Using PBEsol in GPAW, we calculate the density of 11 crystals of space group Cm that contain tin one after another until one reaches 2.77 g/cm³ within 0.20 g/cm³. Each candidate's mean atomic mass, known in advance, appears in the table below.

```json
[
  {"candidate": "Si2Ge3SnC6", "mean atomic mass (u)": 38.7},
  {"candidate": "GeSnAsP", "mean atomic mass (u)": 74.3},
  {"candidate": "W2GeSn3", "mean atomic mass (u)": 132.7},
  {"candidate": "Si5Sn2C3", "mean atomic mass (u)": 41.4},
  {"candidate": "Ni3CuSn2Bi", "mean atomic mass (u)": 98.0},
  {"candidate": "Si11Sn", "mean atomic mass (u)": 35.6},
  {"candidate": "Si6Ge2Sn3C", "mean atomic mass (u)": 56.8},
  {"candidate": "Si4Ge4Sn3Pb", "mean atomic mass (u)": 80.5},
  {"candidate": "ZnCd2Sn3O6", "mean atomic mass (u)": 61.9},
  {"candidate": "GaGeSn2", "mean atomic mass (u)": 94.9},
  {"candidate": "Si3GeSn6", "mean atomic mass (u)": 86.9}
]
```

The choice follows a trend from earlier results for crystals of space group Cm that contain tin: those with a higher mean atomic mass mostly show a higher density. Starting with Si6Ge2Sn3C, we find a density of 4.37 g/cm³. Being above the target, this points to a crystal with a lower mean atomic mass, and Si5Sn2C3, at 41.4 u, yields 4.37 g/cm³. To bring the value down, we select Si11Sn, whose mean atomic mass of 35.6 u is lower, and obtain 2.81 g/cm³. This crystal therefore matches the target of 2.77 g/cm³, and the search stops after three runs.